A crystal with a Young's modulus of 406.8 GPa, within 10.0 GPa, was searched for among 10 crystals of space group Amm2. To this end, the Young's modulus was computed with MACE 0.3.16, using MACE-MPA-0, for one candidate at a time. Earlier calculations provide the volume per atom for every candidate. These values are given below.

```
candidate    volume per atom (Å³)
In5Au3Sn3Sb                 27.11
Ni5CuSb2                    13.18
Ga12CoIr3                   17.42
Ti3NiPd2Ge3                 15.17
Co9Cu                       10.97
MgZrHfO5                    13.82
Ta5V3N8                      9.93
Li2TaNbO6                   14.69
AlGa3SbAs3                  25.13
NbWSi2Ge2                   14.88
```

Among crystals of space group Amm2, a larger volume per atom has been found in earlier results to go mostly with a lower Young's modulus, and the selection was guided accordingly.

1. The first candidate was AlGa3SbAs3, for which a Young's modulus of 72.4 GPa was obtained.
2. Since the value fell short of the target, Ta5V3N8, with a smaller volume per atom of 9.93 Å³, was calculated next, yielding 409.5 GPa.

With this value, the crystal sought was found, and no further candidates were examined.